# Searching among crystals that contain gallium for a crystal with a prescribed volume per atom

We search 11 crystals that contain gallium for a crystal with a volume per atom of 12.538 Å³, accepting deviations up to 0.700 Å³. Each candidate is calculated separately with MS2 in GPAW. The candidates are listed below together with their mean atomic mass, which is known beforehand.

```
candidate,structure,mean atomic mass (u)
AlGaAg2Te4,I-4,102.9
Ga2AsP,P-4m2,61.3
GaN,wurtzite,41.9
LiGaC,half-Heusler,29.6
CeGa6Pd,P4/mmm,83.1
LiGa2,P6/mmm,48.8
Ga2CdTe4,I-4,108.9
CaGa2,P6/mmm,59.8
GaInP2,P-4m2,61.6
AlGa5As6,P31m,68.8
Ga4C,P-43m,58.2
```

The choice of candidate follows a trend seen in earlier results for crystals that contain gallium: where the mean atomic mass is higher, the volume per atom is mostly larger as well.

1. For Ga2CdTe4, with which the search opens, the result is 31.971 Å³.
2. This is too high, so the next candidate should have a lower mean atomic mass. We choose GaN (wurtzite), whose mean atomic mass is 41.9 u, and obtain 11.829 Å³.
3. By a straight line through the last two results, the target lies near a mean atomic mass of 44.3 u. LiGa2 comes closest among the rest (48.8 u) and gives 16.519 Å³.

With the target set at 12.538 Å³, the computed values and the rule behind the search indicate that the crystal sought should have a mean atomic mass somewhere between 41.9 u and 48.8 u. None of the untried candidates lies in that range, so the search ends after three runs. The result that came nearest was 11.829 Å³, obtained for GaN (wurtzite).